The task is to find a crystal among 11 crystals of space group Fm-3m whose Young's modulus is 210.32 GPa. A deviation of 9.00 GPa is allowed. We calculate one candidate after another with SevenNet-0 in SevenNet 0.13.0.

The volume per atom of each candidate was calculated earlier. The next table gives these values.

| candidate | volume per atom (Å³) |
|---|---|
| Ba2TaAlO6 | 13.09 |
| SrNbRu2O6 | 11.86 |
| Ba2ZrTaO6 | 14.77 |
| SrTi2SnO6 | 12.29 |
| La2VCuS6 | 19.62 |
| CaSb2O6 | 13.60 |
| La2ScAlO6 | 12.17 |
| TaAlPb2O6 | 12.41 |
| Ca2TaAlO6 | 11.59 |
| Cs2LiLaF6 | 18.99 |
| K2SiF6 | 15.70 |

For crystals of space group Fm-3m, earlier results link two properties. A larger volume per atom mostly comes with a lower Young's modulus. We pick candidates with this in mind. The first candidate is Ca2TaAlO6. Its Young's modulus comes out as 244.49 GPa. The last result is too high. We therefore try SrTi2SnO6, whose volume per atom of 12.29 Å³ is larger. This gives 226.45 GPa. By a straight line through the last two results, we need a volume per atom of about 12.92 Å³. Ba2TaAlO6 has 13.09 Å³, the nearest value left. Its result is 206.90 GPa. This crystal meets the tolerance. The search ends after three runs.